**Search over biaxial strain in the (001) plane for a target mean nearest-neighbour distance of WO3 (P4/nmm)**

For WO3 (P4/nmm), the biaxial strain in the (001) plane is sought at which the mean nearest-neighbour distance equals 1.828 Å to within 0.002 Å. The runs were made in VASP with PBEsol. Calculations can be carried out only at the following settings: -1.5, -0.75, 0, +0.75 and +1.5 %.

A first run was made at 0 %, giving 1.837 Å. The result so far is too high. Given that stretching a crystal usually moves its atoms apart, the appropriate next setting is −1.5 %, and the value obtained with it is 1.821 Å. Drawing a straight line through the last two results gives about −0.84 % for the target. At −0.75 %, the nearest setting available, 1.828 Å was found. As the target is reached within the tolerance, the search is stopped. Three runs were made in all.